# Finding the biaxial strain in the (110) plane that gives BaS (rock salt) a chosen density

The biaxial strain in the (110) plane is varied for BaS (rock salt). The aim is a density of 4.396 g/cm³, with a tolerance of 0.007 g/cm³. VASP 6.6.1 computes each run with revTPSS. The available settings are -2.4, -1.6, -0.8 and 0 %. No others can be used.

First run: at 0 %, the value is 4.247 g/cm³.

The value so far is too low. We know that stretching a crystal usually lowers its density. The next setting is therefore −0.8 %. It gives 4.306 g/cm³.

Right direction, too small a step. The next run goes further, to −1.6 %. It returns 4.349 g/cm³.

From the last two runs, a straight line gives about −2.47 %. We take −2.4 %, the nearest setting. It returns 4.394 g/cm³.

The target of 4.396 g/cm³ is met within the tolerance. The search stops here.